For TiNbGe2 (Amm2), the biaxial strain in the (100) plane is varied until the Fermi velocity is 4.761 ×10⁵ m/s within 0.050 ×10⁵ m/s. All runs use LDA in FLEUR. The crystal structures had been relaxed with PBEsol before these calculations. The settings open to calculation are -0.75, 0, +0.75 and +1.5 %, and no others.

At 0 % the result is 5.486 ×10⁵ m/s.

The result lies above the target, and a single run gives no direction. The run at +1.5 % gives 4.735 ×10⁵ m/s. That is close enough to the target, so the search stops here.